To identify which of 8 films with (001) faces that contain antimony has an electron affinity of 4.0 eV within 0.1 eV, we calculate the candidates one at a time with PBE in VASP. For each candidate, the band gap is known from earlier calculations and appears in the table below.

```
candidate      crystal structure    film  band gap (eV)
NaSb(001)                 P2_1/c  11.2 Å           0.81
KSbS2(001)                  C2/c  11.9 Å           1.47
CdSb4(001)                P2_1/c   4.5 Å           0.50
CoSbS(001)                 P2_13  11.7 Å           0.15
CdSb(001)                   Pbca  13.1 Å           0.44
SrLiSbS3(001)             P2_1/c  12.1 Å           1.82
ZnSb(001)                   Pbca  12.3 Å           0.28
GaSb(001)                   Pa-3   7.5 Å           0.35
```

Among films with (001) faces that contain antimony, a larger band gap mostly goes with a smaller electron affinity in earlier results. We use this trend to choose the next candidate.

1. Starting with CoSbS(001), we find an electron affinity of 4.5 eV.
2. To bring the value down, we select NaSb(001), whose band gap of 0.81 eV is larger, and obtain 2.7 eV.
3. The last two results place the target at a band gap of about 0.33 eV on a straight line. Nearest among the remaining crystals is GaSb(001) (0.35 eV), which gave 4.0 eV.

With this result, the search finds the crystal that matches the target of 4.0 eV.